The search concerned Si2GeO6 (C2): at which biaxial strain in the (001) plane would its strain normal to the plane be -0.868 %, within 0.090 %? It was carried out with SevenNet-l3i5 in SevenNet. Only the settings -2.4, -1.2, +1.2 and +2.4 % were open to calculation.

At +1.2 %, the first calculation yielded -0.443 %. The current result was too high. As a crystal that is stretched in a plane usually gets thinner across it, the setting was moved to +2.4 %, where the value came out at -0.897 %.

With this value inside the tolerance, the search was complete after two runs. Interpolating between the runs, exactly -0.868 % would have been reached at about +2.32 %.